Finding the pressure that gives Al3CoCu2 (Fmm2) a chosen lattice parameter a

In this part I wanted to find out at which pressure the lattice parameter a of Al3CoCu2 (Fmm2) reaches 4.7113 Å, within 0.0060 Å. To answer this I ran calculations with PBE in SIESTA 5.4.2. Only 0, 2.5, 5 and 10 GPa could be used as settings in my runs.

My first run, at 5 GPa, gave 4.6506 Å. Because pressure usually shortens the lattice parameters, and my value was too low, I tried 2.5 GPa next and obtained 4.6785 Å. The straight line through the two most recent points meets the target at about -0.4 GPa, so I chose 0 GPa as the nearest possible setting. This gave 4.7147 Å. The result is within the tolerance, which ended the search after three runs.

The runs I made, listed in the same order as I did them, are shown in this table.

| pressure (GPa) | a (Å) |
|---|---|
| 5 | 4.6506 |
| 2.5 | 4.6785 |
| 0 | 4.7147 |